**The maximum zone-centre phonon frequency without LO shift of crystals that contain indium: a targeted screening**

Which of 15 crystals that contain indium has a maximum zone-centre phonon frequency without LO shift of 663 cm⁻¹, within 20 cm⁻¹? We calculate the maximum zone-centre phonon frequency without LO shift one candidate at a time with r2SCAN in the unnamed plane-wave code. The candidates and their known mean atomic mass are listed below.

| candidate | structure | mean atomic mass (u) |
|---|---|---|
| InSb | C2/m | 118.29 |
| Ga2InN3 | C222 | 49.38 |
| Ga2In2AsP3 | Pmm2 | 67.12 |
| AlIn3As2P2 | R3m | 72.90 |
| GaIn5SbP5 | P3m1 | 76.70 |
| InNi2Au | P4/mmm | 107.29 |
| AlIn3P4 | P-43m | 61.92 |
| KIn2Cl3 | Immm | 62.51 |
| In6As5N | P31m | 89.79 |
| Ga3InBAs5 | R3m | 70.94 |
| GaIn5N6 | Pmm2 | 60.66 |
| Y3In2N5 | R-3m | 56.64 |
| InAgAuSb | P3m1 | 135.35 |
| In2Ag | I4/mcm | 112.50 |
| In4SbAs2P | P3m1 | 95.23 |

Since earlier results for crystals that contain indium show a higher mean atomic mass mostly accompanying a lower maximum zone-centre phonon frequency without LO shift, the search among them relied on this tendency. For the first candidate, Y3In2N5, the calculation gives 584 cm⁻¹. The result is below the target, so Ga2InN3, with a lower mean atomic mass of 49.38 u, is calculated next and gives 665 cm⁻¹. Since this result lies within the tolerance, the crystal is the one sought, and no further candidates were needed.